Search over biaxial strain in the (0001) plane for TiSiC2 (P3m1). Goal: minimum direct gap 1.159 eV ± 0.008 eV. Each run uses LDA in Quantum ESPRESSO. The available settings are limited to -1, 0, +1 and +2 %.

First run, at 0 %: 1.051 eV. This is below the target. To find which way to go, a second run follows at +1 %. It gives 1.105 eV.

From a straight line through the two latest results, the target is expected near +2.0 %. At +2 %, the nearest setting available, the result is 1.163 eV. The result lies within tolerance. Total: three runs.

The following table lists each of the runs above in the order in which they were carried out.

| strain (%) | minimum direct gap (eV) |
|---|---|
| 0 | 1.051 |
| 1 | 1.105 |
| 2 | 1.163 |